**Finding the biaxial strain in the (001) plane that gives AlN (rock salt) a target minimum direct gap**

Using PBEsol in the unnamed code, we looked for the biaxial strain in the (001) plane at which the minimum direct gap of AlN (rock salt) equals 5.91 eV to within 0.01 eV. Runs are only possible at the following settings: -3.6, -2.4, -1.2 and 0 %.

A first run at 0 % comes out at 5.63 eV. The first run used the setting at the very end of the range, and its result came out too low. That leaves only the settings on one side of it, so the next run used -1.2 %, which gave 5.74 eV. The linear estimate from the last two runs is about -3.1 %. The closest setting we can use is -3.6 %, which yields 5.91 eV. With that, the result sits within the tolerance of the target, and the search closes after three runs.